### Finding a target density among crystals that contain titanium

We look for a crystal with a density of 5.586 g/cm³ within 0.200 g/cm³ among 11 crystals that contain titanium. Each candidate gets its own PBEsol calculation in Quantum ESPRESSO. For each candidate, the mean atomic mass is already known:

```
candidate   structure  mean atomic mass (u)
ZrTiMn2O6          R3                    34
Zr3TiN4          R-3m                    47
Ba2TiRuO6      P4/mmm                    52
Ti7C3N4          I4mm                    31
TiNbW2Si4        Pmm2                    78
Ti2MnCoSb2        R3m                    76
TiAlInP3         P3m1                    47
Ba2TiRuO6       Fm-3m                    52
TiSnO4         Pmn2_1                    38
HfTiN2           Pmmn                    64
TiS2            I-42d                    37
```

For crystals that contain titanium, earlier results link a higher mean atomic mass mostly to a higher density. We pick candidates with this in mind.

We start with ZrTiMn2O6, which gives 5.087 g/cm³. We need a higher mean atomic mass and take TiS2, with 37 u. It returns 2.557 g/cm³. With TiS2, the value moves the wrong way, which shows that the mean atomic mass is not the only factor. We keep searching. We need a higher mean atomic mass and take HfTiN2, with 64 u. It returns 10.123 g/cm³. Too high, so we turn to a lower mean atomic mass and pick Zr3TiN4 (47 u). The result is 7.006 g/cm³. A linear estimate from the last two results suggests a mean atomic mass of roughly 39 u. The closest remaining candidate is TiSnO4 (38 u), which yields 5.665 g/cm³. The search ends with TiSnO4, which gives 5.665 g/cm³ and meets the target of 5.586 g/cm³.